Search over strain along [001] under uniaxial stress for a target density in VMo4Si10 (I4/mmm)

The aim is to find the strain along [001] under uniaxial stress at which the density of VMo4Si10 (I4/mmm) reaches 6.002 g/cm³, within 0.006 g/cm³. This is determined by calculations with PBEsol in VASP. Only the settings -1.6, -0.8, 0, +0.8 and +1.6 % can be used for the runs.

The first run, at 0 %, gave 6.028 g/cm³. As the result is too high and stretching a crystal usually lowers its density, the search was moved accordingly. With +1.6 %, 5.968 g/cm³ was obtained. A linear estimate from the last two results places the target near +0.69 %. The closest available setting is +0.8 %, which gave 5.998 g/cm³. The target of 6.002 g/cm³ is thereby met within the tolerance, and the search was stopped.